### Candidate selection for a required mean nearest-neighbour distance among crystals that contain oxygen

Which of 12 crystals that contain oxygen has a mean nearest-neighbour distance of 1.73 Å, within 0.01 Å? Candidates are calculated one by one, using PBEsol in Quantum ESPRESSO 7.5. The following table gives the known mean atomic mass for every candidate.

| candidate | mean atomic mass (u) |
|---|---|
| Ba3GaO5 (I4/mcm) | 62.4 |
| Li5BiO (F-43m) | 37.1 |
| ScSn2BiO6 (P4/mmm) | 58.7 |
| Sr2ZrHfO6 (Fm-3m) | 54.1 |
| LiAg3O2 (Pn-3m) | 60.4 |
| La2AlFeO6 (Fm-3m) | 45.7 |
| HfSn3O8 (Cmmm) | 55.2 |
| V2FeO6 (C2/m) | 28.2 |
| Ti3O (P312) | 39.9 |
| MgCoO2 (R-3m) | 28.8 |
| TaCrO4 (Cmmm) | 49.5 |
| La2Hf2O7 (Fd-3m) | 67.9 |

The selection draws on earlier results for crystals that contain oxygen, in which a higher mean atomic mass has mostly been accompanied by a larger mean nearest-neighbour distance.

The first candidate is ScSn2BiO6, with a mean nearest-neighbour distance of 2.18 Å. Since the value is too high, the search moves to a lower mean atomic mass and takes V2FeO6 (28.2 u), which yields 1.73 Å. This is the crystal sought, and the search ends after two runs.